Calculations with PBEsol in GPAW, done one candidate at a time, are used to find which of 13 crystals that contain sulfur has a minimum direct gap of 6.6 eV within 0.1 eV. The geometries used here come from an earlier relaxation with r2SCAN.

Below, the candidates appear with their mean atomic mass, which is known in advance.

| candidate | structure | mean atomic mass (u) |
|---|---|---|
| Ge6Te3Se2S | C2/m | 84.05 |
| Zn2SeS | P3m1 | 60.45 |
| TlBiS2 | R-3m | 119.37 |
| Tl2SnBiAsS6 | P3 | 91.25 |
| Zn2BeSeS2 | P3m1 | 47.14 |
| Y2Si2S7 | C2/m | 41.67 |
| ZrSnS4 | I-4 | 56.36 |
| NaLuSeS | I4_1md | 77.25 |
| Cd2HgSeS2 | Imm2 | 94.75 |
| AgGaS2 | P-4m2 | 60.43 |
| CaSO4 | Cmcm | 22.69 |
| ZnCdSeS | Pmm2 | 72.21 |
| Ga2CuAuS4 | I-4 | 66.03 |

Among crystals that contain sulfur, a higher mean atomic mass has mostly gone with a smaller minimum direct gap in earlier results, and the search uses this to choose.

The search opens with Cd2HgSeS2, whose minimum direct gap comes out as 0.2 eV. The value is below the target. A candidate with a lower mean atomic mass, CaSO4 at 22.69 u, gives 6.6 eV. This crystal matches the target of 6.6 eV and is the one that was looked for. The search ends after two runs.